Out of 9 crystals that contain zinc, I looked for one with a volume per atom of 21.2 Å³, within 0.6 Å³. Each candidate was calculated in turn using r2SCAN in the unnamed code.

The table below gives the mean atomic mass of every candidate, which was known beforehand.

| candidate | mean atomic mass (u) |
|---|---|
| TiZnCuAgS4 (I-4) | 51.61 |
| ZnAlGaO4 (R3m) | 32.30 |
| ZnGa2Se4 (I-4) | 74.39 |
| Mg2ZnGeS4 (P4mm) | 39.36 |
| TiZnCu2Se2S2 (C2) | 57.80 |
| ZnAl2O4 (spinel) | 26.19 |
| ZnCdHg4Te6 (Cm) | 145.48 |
| ZnCu5O6 (Amm2) | 39.93 |
| ZnCu2GeS4 (I-4) | 49.17 |

In earlier results for crystals that contain zinc, the mean atomic mass and the volume per atom mostly rise together, with a higher mean atomic mass going with a larger volume per atom, and this guided the choice.

1. For the first candidate, TiZnCuAgS4, the volume per atom is 20.2 Å³.
2. As this is too low, a crystal with a higher mean atomic mass was needed, and ZnGa2Se4, at 74.39 u, gives 24.2 Å³.
3. Based on a straight line through the last two results, the mean atomic mass needed is about 57.30 u. The closest remaining candidate is TiZnCu2Se2S2 (57.80 u), giving 20.3 Å³.

The search therefore ended without a match. On the basis of the results so far and the rule guiding the search, the crystal being sought should have a mean atomic mass between 57.80 u and 74.39 u, yet none of the untried candidates falls within that range. The closest result was that of TiZnCu2Se2S2, at 20.3 Å³.